Strain along [100] under uniaxial stress required for a given band gap of LaHfNO2 (I2_12_12_1)

The aim is to find the strain along [100] under uniaxial stress at which the band gap of LaHfNO2 (I2_12_12_1) reaches 2.399 eV, within 0.008 eV. This is determined by calculations with PBEsol in CP2K 2026.2. The geometries were taken from an earlier relaxation with r2SCAN. Only the settings -1, -0.5, 0, +0.5 and +1 % can be used for the runs.

The first setting tested was 0 %, giving 2.330 eV. The value falls short of the target, and with a single point the direction of change is unknown. A second calculation at -0.5 % gave 2.374 eV. Joining the last two results by a straight line puts the target at roughly -0.78 %. At -1 %, the nearest available setting, the result was 2.414 eV. Between -1 % and -0.5 %, two adjacent settings, the target of 2.399 eV is crossed, but neither result is close enough to it. The nearest value is 2.414 eV, for -1 %. By linear interpolation, the target would be reached at about -0.81 %.

For reference, the runs described above are tabulated below in order of execution.

```
strain (%),band gap (eV)
0,2.330
-0.5,2.374
-1,2.414
```